Goal: among 14 crystals that contain zirconium, find one with a density of 6.42 g/cm³ within 0.10 g/cm³. Each candidate is calculated in turn with PBE using SIESTA 5.4.2.

Known values of mean atomic mass for the candidates are as follows.

| candidate | mean atomic mass (u) |
|---|---|
| ZrTaPb2O6 (P4/mmm) | 78.26 |
| ZrRuSi (P-62m) | 73.46 |
| ZrHf2O6 (C222) | 60.47 |
| Zr3HfAl2C2 (P3m1) | 66.27 |
| BaSrZr2O6 (Cmmm) | 50.34 |
| Zr2SiPbO8 (I-4m2) | 45.48 |
| Zr4CdSnC2 (P-6m2) | 77.50 |
| Ca2ZrSnO6 (Fm-3m) | 38.61 |
| Na3ZrF8 (Cmcm) | 26.01 |
| CaZrSi2Ge2 (Imm2) | 55.46 |
| ZrHf2TiO8 (Cmm2) | 52.01 |
| SrZrO3 (Cmcm) | 45.37 |
| ZrNbSi2O8 (I-4m2) | 30.69 |
| ZrTiCo4Si4 (C2/m) | 48.72 |

For crystals that contain zirconium, a higher mean atomic mass has mostly gone with a higher density in earlier results. The choice is guided by that. For CaZrSi2Ge2, the first candidate, the density is 4.48 g/cm³. With the value too low, ZrRuSi is tried next for its higher mean atomic mass of 73.46 u. Result: 7.56 g/cm³. Drawing a straight line through the last two points suggests a mean atomic mass of roughly 66.80 u, so Zr3HfAl2C2 (66.27 u) is next. It gives 6.36 g/cm³. That matches the target of 6.42 g/cm³, so this is the crystal the search was looking for. Total: three runs.